Sought here is the strain along [11-20] under uniaxial stress that gives AlGa2In3N6 (P3m1) a transverse strain of -0.822 % within 0.080 %. The values come from PBEsol in VASP 6.6.1. Sampling is restricted to -3, -1.5, +1.5 and +3 %, with nothing in between.

The search begins at +1.5 %, with a result of -0.421 %.

It is known that a crystal that is stretched in one direction usually shrinks across it. With the current value too high, that points to +3 %, and the run there gives -0.850 %.

The target of -0.822 % is met within the tolerance, and the search is complete after two runs.

For exactly -0.822 %, interpolation gives about +2.90 %.